Target mean nearest-neighbour distance for Hf3N4 (I-43d): search over share of Hf replaced by Ge

The share of Hf replaced by Ge is sought at which Hf3N4 (I-43d) has a mean nearest-neighbour distance of 2.0479 Å, to within 0.0600 Å. The mean nearest-neighbour distance is calculated with MS-PBEl using VASP. Calculations are available only at the following settings: 0, 33.3, 66.7, 83.3 and 100 %.

At 0 %, the first run yields 2.1966 Å.

The first run used the extreme setting at one end of the available range, and its value was already too high. Only settings on one side of it could therefore bring the value down, and the next run used 33.3 %, which gave 1.9181 Å. The target of 2.0479 Å falls between the results for 0 % and 33.3 %, which are neighbouring settings. Both results miss it by more than the tolerance. The nearest is 33.3 %, which gives 1.9181 Å. On a straight line between the two, the target corresponds to roughly 18 %.